Finding the pressure that gives KTaO3 (cubic perovskite) a chosen lattice parameter a

My aim was to find the pressure for which the lattice parameter a of KTaO3 (cubic perovskite) comes to 3.9477 Å with an accuracy of 0.0020 Å. I did this with PET-OMAD-S in UPET 0.3.1. Only 0, 2, 4 and 6 GPa could be used as settings in my runs.

The first calculation was at 0 GPa, and the result was 3.9851 Å. Because pressure usually shortens the lattice parameters, and my value was too high, I tried 4 GPa next and obtained 3.9588 Å. The straight line through the two most recent points meets the target at about 5.7 GPa, so I chose 6 GPa as the nearest possible setting. This gave 3.9465 Å. That is close enough to the target of 3.9477 Å, and the search ended after three runs.